### Crystals that contain strontium: search by density of states near the Fermi level

This search goes through 12 crystals that contain strontium until one reaches a density of states near the Fermi level of 0.440 states/eV per atom within 0.020 states/eV per atom. Calculations use PBEsol in GPAW, one candidate at a time.

The mean nearest-neighbour distance of each candidate is known from earlier calculations:

| candidate | mean nearest-neighbour distance (Å) |
|---|---|
| SrNbO3 (cubic perovskite) | 2.17 |
| NaSr2TaS6 (Fm-3m) | 2.61 |
| SrCu2Ge2 (I4/mmm) | 2.61 |
| SrFeO3 (cubic perovskite) | 2.06 |
| SrNiWAs2 (I-4m2) | 2.61 |
| SrNiCuAs2 (I-4m2) | 2.57 |
| BaSrAlGa3 (P3m1) | 2.86 |
| SrSi (Cmcm) | 2.85 |
| SrZnGaPt (R3m) | 2.69 |
| Sr2TiRuO6 (I4/m) | 2.09 |
| SrPbO3 (cubic perovskite) | 2.29 |
| SrHgN (P4_2/mmc) | 2.35 |

For crystals that contain strontium, earlier results link a larger mean nearest-neighbour distance to a higher density of states near the Fermi level in most cases. This trend guides which candidate is tried next.

1. Starting with SrFeO3, we obtain a density of states near the Fermi level of 0.223 states/eV per atom.
2. That is too low, so a crystal with a larger mean nearest-neighbour distance comes next: SrHgN, with a mean nearest-neighbour distance of 2.35 Å. It gives 0.326 states/eV per atom.
3. A straight line through the two latest results suggests a mean nearest-neighbour distance of about 2.67 Å. The next run is for SrZnGaPt, at 2.69 Å, and gives 0.444 states/eV per atom.

With this result, the sought crystal is found and the search is complete.